Finding the pressure that gives TiN (rock salt) a chosen change in volume per atom

At which pressure does the change in volume per atom of TiN (rock salt) come to −2.27 %? The tolerance is 0.20 %. To answer this, I ran LDA calculations in CP2K. The set of possible settings is 3, 6, 9 and 12 GPa, and no others can be run.

At 12 GPa, the first run gives −3.39 %. The first result, taken at the outermost setting, was under the target. The search can only move one way from there, so 6 GPa followed, giving −1.77 %. A straight line through the last two runs reaches the target at about 7.9 GPa. The nearest available setting is 9 GPa. It gives −2.60 %. No setting meets the target of −2.27 %. It falls between the results for 6 GPa and 9 GPa, which are neighbours. Both results miss the tolerance. The best choice is 9 GPa, which gives −2.60 %. Linear interpolation puts the target at about 7.8 GPa.

The next table summarizes the runs. Each row is one run, in the order it was made.

```
pressure (GPa),change in volume (%)
12,-3.39
6,-1.77
9,-2.60
```